### Progress on a search of crystals that contain silicon by transverse speed of sound

We are looking for a crystal among 9 crystals that contain silicon whose transverse speed of sound is 2.95 km/s, to within 0.08 km/s. Each candidate is calculated with r2SCAN in the unnamed plane-wave code, one after the other. Below is the mean atomic mass of each candidate, which is available before any of the new calculations.

```
candidate      structure  mean atomic mass (u)
SiSn                C2/m                  73.4
TiPtSi      half-Heusler                  90.3
ZnSiAs2            I-42d                  60.8
Si3GeO8             P2/m                  23.7
Lu2Si3N4O3       P-42_1m                  44.9
NbSi2             I4/mmm                  49.7
SiGePb2O8           Cmm2                  53.6
CoPtSi      half-Heusler                  94.0
WMoSi2Ge2           P4mm                  80.2
```

For crystals that contain silicon, previous results suggest that the mean atomic mass and the transverse speed of sound tend to move in opposite directions: a higher mean atomic mass mostly means a lower transverse speed of sound. The search makes use of this. We started with CoPtSi, which gives 2.70 km/s. This falls short of the target. A candidate with a lower mean atomic mass is needed, and TiPtSi, with a mean atomic mass of 90.3 u, gives 2.95 km/s. This crystal is the one we were looking for, so the search stops here.